# The volume per atom of KMgSb (P4/nmm) as a function of biaxial strain in the (001) plane: locating a target value

Our question concerns KMgSb (P4/nmm): which biaxial strain in the (001) plane yields a volume per atom of 31.819 Å³ within 0.060 Å³? We proceed by running PBE calculations in VASP. Calculations are available only at -3, -2, -1 and 0 %, so the answer has to be one of these settings.

The first run, at 0 %, gives 32.591 Å³. At present the result is too high. We know that stretching a crystal usually gives it more volume, and this points towards -1 %. That setting gives 32.187 Å³. A linear estimate based on the last two results gives about -1.9 %. The closest setting available is -2 %, and there the result is 31.782 Å³. The result is therefore acceptable and no further runs are needed.

Here, in the order they were made, are all the runs discussed above.

```
strain (%)  volume per atom (Å³)
0                         32.591
-1                        32.187
-2                        31.782
```